This section searches for the biaxial strain in the (110) plane that brings the volume per atom of Li2GaPt (F-43m) to 14.22 Å³, within 0.05 Å³. All runs use SevenNet-l3i5 in SevenNet 0.13.0. For this question, the available settings are -3, -1.5, 0, +1.5 and +3 %, and we cannot compute any values in between.

We begin with a run at 0 %, which gives 13.96 Å³. So far the result is too low. We know that stretching a crystal usually gives it more volume. This points to +3 %, which yields 14.50 Å³.

A straight line through the last two runs reaches the target at about +1.4 %. The nearest available setting is +1.5 %, which gives 14.23 Å³. This lies within the tolerance of the target, so the search ends after three runs.